The task was to set the pressure so that F (R-3m) had a minimum direct gap of 11.79 eV, within 0.07 eV. Calculations with DD-RSH-CAM in VASP 6.6.1 answered it. A prior relaxation with HSE06+D3 supplied the crystal structures. The available settings were 0, 2, 4, 6 and 8 GPa. No others could be used.

A first run at 6 GPa came out at 11.94 eV. That was too high. One run did not show which way to go, so we tried 4 GPa. It gave 12.38 eV. The result moved away from the target. A run at 8 GPa, on the other side, gave 11.60 eV. 6 GPa and 8 GPa were neighbouring settings. The target of 11.79 eV lay between their results. Neither result was within the tolerance. The closer one was 6 GPa, at 11.94 eV. A straight line between the two results reached the target at about 6.9 GPa.